The volume per atom of Si7PbC8 (R3m) as a function of the biaxial strain in the (0001) plane

At which biaxial strain in the (0001) plane does the volume per atom of Si7PbC8 (R3m) reach 11.526 Å³, within 0.020 Å³? We answer this with a series of PET-OMat-S calculations in UPET. Only the settings -1, -0.5, 0, +0.5 and +1 % were available for the calculations, and any answer must be drawn from them.

The search opens with a run at 0 %, which gives 11.364 Å³. The value so far was too low. Because stretching a crystal usually gives it more volume, the next run used +1 %, which gave 11.564 Å³. Because the target lies between the results for 0 % and +1 %, we place the next run at +0.5 %, which gives 11.463 Å³. The search ended without a match. The target of 11.526 Å³ lies between the results for +0.5 % and +1 %, which are adjacent among the available settings, yet both miss it by more than the tolerance. The nearest result is 11.564 Å³, for +1 %, and linear interpolation places the target at about +0.81 %.